# Finding the biaxial strain in the (0001) plane that gives Na3P (P6_3/mmc) a desired strain normal to the plane

To find out which biaxial strain in the (0001) plane gives Na3P (P6_3/mmc) a strain normal to the plane of 0.3 %, within 0.1 %, we carry out a series of PBEsol calculations in VASP. Calculations are available only at the following settings: -2, -1, +1 and +2 %.

At +1 %, the first run gives −0.2 %. With the result too low, we can rely on a simple physical fact: a crystal that is stretched in a plane usually gets thinner across it. The setting that this suggests next is −2 %, and it gives 0.5 %. Following a straight line through the previous two results leads to about −1.1 %, so the next run is at −1 %. It gives 0.2 %. Since this agrees with 0.3 % within the tolerance, the search is complete after three runs.

The following table gathers the runs described in this section, arranged in the order in which they were performed.

```
strain (%),normal strain (%)
1,-0.2
-2,0.5
-1,0.2
```